# Which pressure gives the lattice parameter a we want for HgF2 (fluorite)

The question for this entry: at which pressure does the lattice parameter a of HgF2 (fluorite) reach 5.51 Å, within 0.01 Å? We answer it with PBEsol calculations in VASP 6.6.1. The setup allows runs at 0, 2.5, 5 and 10 GPa and at nothing in between.

Starting point: 0 GPa, which gives 5.55 Å. The current result is too high. It helps to recall that pressure usually shortens the lattice parameters. Following that, we moved to 2.5 GPa, with a result of 5.51 Å. That is close enough to 5.51 Å to count, so the search ends after two runs.